The task is to find a crystal with a band gap on the k-point mesh of 4.59 eV, within 0.10 eV. There are 11 crystals that contain zinc to choose from. We calculate them one by one with PBE+U in VASP 6.6.1. Zero stands for any gap under 0.1 eV.

The table gives the known mean atomic mass of each candidate.

```
candidate,structure,mean atomic mass (u)
Rb2ZnCoF6,P4/mmm,40.9
LuZn4FeO7,P6_3/mmc,46.5
BaV2Zn2O8,P-3m1,38.3
Zn2Cr3CoO8,C2/m,33.8
Gd5Zn3Au9Si4,P-6,136.5
EuZn4Cu,Cmmm,79.5
EuZnSi2,I4_1/amd,68.4
K4ZnNi3F12,Im-3m,31.3
Cs2MnZnF6,P4/mmm,50.0
Gd3ZnGa8Ag2,Immm,93.6
ZnCr4FeO8,Cm,32.7
```

Among crystals that contain zinc, a higher mean atomic mass mostly goes with a smaller band gap on the k-point mesh. Earlier results show this. It guides our choice.

The first candidate is Gd5Zn3Au9Si4. Its band gap on the k-point mesh comes out as 0.00 eV. Too low. We need a lower mean atomic mass, so we take Cs2MnZnF6 (50.0 u). It gives 3.69 eV. The result is too low. A crystal with a lower mean atomic mass should help. We choose ZnCr4FeO8, at 32.7 u, and get 2.45 eV. Against the rule of thumb, ZnCr4FeO8 takes us away from the target. The mean atomic mass is not the only factor. The search continues. Since the value was below the target, the search moved to a lower mean atomic mass with K4ZnNi3F12, at 31.3 u, which gave 4.61 eV. With this crystal the search is complete.